Matching a target ionisation energy within a set of films that contain silicon

We search 13 films that contain silicon for one with an ionisation energy of 4.51 eV within 0.10 eV, calculating ionisation energy with r2SCAN+rVV10 in VASP for one candidate at a time. Crystal structures were relaxed beforehand with r2SCAN. The band gap of the candidates, known from previous calculations, is listed below.

| candidate | crystal structure | film | band gap (eV) |
|---|---|---|---|
| SiO2(001) | rutile | 9.4 Å | 3.29 |
| ZrSiO4(110) | I4_1/amd | 9.4 Å | 4.71 |
| Si2GeSnC2(010) | Cm | 6.9 Å | 0.35 |
| MgSiN2(11-20) | R-3m | 7.1 Å | 1.73 |
| SnSiO4(010) | P2_12_12 | 7.4 Å | 2.23 |
| SiGeSn(11-20) | P3m1 | 8.3 Å, H-capped | 1.28 |
| SiGe(10-10) | P6_3mc | 13.6 Å, H-capped | 0.79 |
| ZnSiN2(11-20) | P3m1 | 9.1 Å | 1.37 |
| Si5Sn(010) | Imm2 | 17.8 Å, H-capped | 0.69 |
| MgSiAs2(110) | I-42d | 4.2 Å | 1.41 |
| SiGe2(100) | Imma | 7.9 Å, H-capped | 1.42 |
| MgSiO3(11-20) | R3c | 7.3 Å | 4.29 |
| SiSn(11-20) | wurtzite | 8.4 Å, H-capped | 1.73 |

For films that contain silicon, a higher ionisation energy is mostly found together with a larger band gap, according to earlier results. Candidates are chosen accordingly.

1. The search starts with Si5Sn(010): 4.38 eV.
2. The last value lies below the target. Moving to a larger band gap, SiGe(10-10) (0.79 eV) is calculated, and 4.47 eV is obtained.

This crystal is therefore identified as the one sought, and no further candidates are examined.